We sought the crystal among 13 films with (010) faces whose minimum direct gap is 0.968 eV, within 0.100 eV. The minimum direct gap was calculated for one candidate at a time with r2SCAN in the unnamed plane-wave code. The following table reports, for each candidate, the mean nearest-neighbour distance obtained in earlier calculations.

```
candidate,crystal structure,film,mean nearest-neighbour distance (Å)
Al2GaAsP2(010),Imm2,7.8 Å,2.352
InAgS2(010),Pna2_1,8.2 Å,2.445
CdGeN2(010),Pna2_1,3.4 Å,1.860
GaIn4Sb3As2(010),Cm,8.9 Å,2.642
TaGaO4(010),P2/c,16.7 Å,1.904
MgWO4(010),P2/c,17.3 Å,1.861
YNbO4(010),C2/c,5.5 Å,1.908
Al2Ga2AsP3(010),Cm,9.8 Å,2.351
Ta2O5(010),Pmmn,13.1 Å,1.907
AlGaIn2P4(010),Cm,4.0 Å,2.344
ZnHg2Te3(010),Imm2,13.3 Å,2.700
In3Sb2As(010),Imm2,6.9 Å,2.725
Al6SbAs3P2(010),Cm,12.1 Å,2.396
```

Among films with (010) faces, a larger mean nearest-neighbour distance mostly goes with a smaller minimum direct gap, according to earlier results. We use this to guide the search.

1. The first candidate was InAgS2(010), with a minimum direct gap of 1.647 eV.
2. With the result above the target, we turned to GaIn4Sb3As2(010), whose mean nearest-neighbour distance of 2.642 Å is larger. It yielded 1.132 eV.
3. A linear estimate from the last two results places the target near a mean nearest-neighbour distance of 2.705 Å. The closest remaining candidate is ZnHg2Te3(010) (2.700 Å), which gave 0.923 eV.

It is therefore the crystal that was looked for. The search required three runs.